We seek the biaxial strain in the (11-20) plane that brings the volume per atom of NbN (NiAs type) to 10.70 Å³, within 0.01 Å³, using SCAN calculations in VASP. Only the settings -0.5, 0, +0.5 and +1 % are available for calculation.

At 0 %, the first run gives 10.60 Å³.

The value is too low. Given that stretching a crystal usually gives it more volume, the appropriate next setting is +0.5 %. The run with +0.5 % gives 10.67 Å³.

Not yet at the target, though moving toward it. Run at +1 %: 10.74 Å³.

Search ended without a match. Adjacent settings +0.5 % and +1 % bracket 10.70 Å³, yet neither is within the tolerance. The nearer result is that of +0.5 %, 10.67 Å³. By linear interpolation, the target would be reached at about +0.71 %.